We search 12 crystals of three elements for one with an effective electron mass of 0.29 mₑ, within 0.03 mₑ. One candidate at a time is calculated with revPBE in Quantum ESPRESSO. All structures had first been relaxed with PBE. The properties were then calculated with another method.

Each candidate's band gap is known from earlier calculations. The values are:

| candidate | structure | band gap (eV) |
|---|---|---|
| Na3Li3As2 | P3m1 | 0.7 |
| Cu2PbO2 | I4_1/amd | 0.7 |
| ScAlN2 | R-3m | 0.8 |
| Mn2CdO4 | Fddd | 0.9 |
| SnSiO4 | C2 | 3.0 |
| Zn2TeSe | P3m1 | 0.6 |
| Si5SnC6 | Cm | 1.4 |
| WTeO6 | P4mm | 0.4 |
| Na3Li3P2 | P3m1 | 1.2 |
| TaHO2 | P4/mmm | 1.4 |
| NbAlO4 | I4_1/a | 3.0 |
| ZnSiN2 | P3m1 | 0.7 |

Among crystals of three elements, a larger band gap mostly goes with a larger effective electron mass, as earlier results show. We use this to choose among the candidates. The first calculation is for NbAlO4 and gives 1.87 mₑ. To lower the result, we choose a smaller band gap. The candidate WTeO6 (0.4 eV) gives 0.30 mₑ. No further crystals need to be checked, because this result is within the tolerance. This crystal is the one that was looked for.